**Crystals that contain selenium: screening by density**

The density of 16 crystals that contain selenium is calculated one candidate at a time, with PET-MAD-S 1.6+D3(BJ) in UPET, until one comes within 0.10 g/cm³ of 4.33 g/cm³. The table below lists each candidate together with its mean atomic mass, which is already known.

```
candidate     structure  mean atomic mass (u)
WMo3Se4S4          P3m1                 76.32
Be8SeS7           F-43m                 23.47
AlCuSe2           I-42d                 62.12
In3SbSe4S2           Cm                 84.62
Rb4B4Se5S7           P1                 50.22
In4Se3S              Pm                 91.03
InBiTeSe2           R3m                121.87
BiSbAs2Te5Se         Cm                119.76
MoSeS             P-3m1                 68.99
ZrHf2Se3S3         P3m1                 86.81
MgAlGaSe4           I-4                 62.41
Cd8Te3Se5            Cm                104.81
GaInSe2              Cm                 85.62
ZrHfSeS3             Pm                 74.14
WMo3Se2S6          Imm2                 68.50
Bi4Te5Se            R3m                155.29
```

For crystals that contain selenium, a higher mean atomic mass has in earlier results usually been accompanied by a higher density. The next candidate was selected accordingly.

Starting with WMo3Se2S6, the calculated value is 6.14 g/cm³. The result lies above the target, so Be8SeS7, whose mean atomic mass is lower at 23.47 u, is calculated next. It yields 2.68 g/cm³. A linear estimate from the last two results places the target near a mean atomic mass of 44.94 u. The closest remaining candidate is Rb4B4Se5S7 (50.22 u), which gives 3.49 g/cm³. Since the result is too low, MgAlGaSe4 is chosen next for its higher mean atomic mass of 62.41 u. Its calculated value is 4.15 g/cm³. The search ended without a result. On the evidence of the computed values and the rule that guided the selection, the sought crystal would have a mean atomic mass between 62.41 u and 68.50 u, but none of the remaining untried candidates falls within that range. The closest value obtained was that of MgAlGaSe4, at 4.15 g/cm³.